A crystal with a chosen band gap among crystals that contain tantalum

Target: a band gap of 2.707 eV, within 0.100 eV. The candidates are 10 crystals that contain tantalum. Their band gap is calculated one by one with PBEsol in CP2K. All structures had first been relaxed with PBE. The table below gives the known mean atomic mass of each candidate.

| candidate | structure | mean atomic mass (u) |
|---|---|---|
| KLiTaNbO6 | R3 | 42 |
| YTaO4 | P2/c | 56 |
| Sr2TaAlO6 | P4/mmm | 48 |
| TaAl2Ni | Heusler | 73 |
| TaAl3O7 | Cmmm | 34 |
| Hf2TaNbC4 | I4/mmm | 85 |
| TaNb | Cmmm | 137 |
| Sc3TaO7 | Cmmm | 39 |
| TiTaAg2 | P2/m | 111 |
| ScTaAl2Si2 | C2 | 56 |

Among crystals that contain tantalum, a higher mean atomic mass mostly goes with a smaller band gap. Earlier results show this. The choice of candidate follows from it. The first candidate is ScTaAl2Si2. Its band gap comes out at 0.000 eV. That is too low. The next candidate has a lower mean atomic mass. It is Sc3TaO7, with a mean atomic mass of 39 u. It gives 2.695 eV. This is the crystal sought. The search is complete.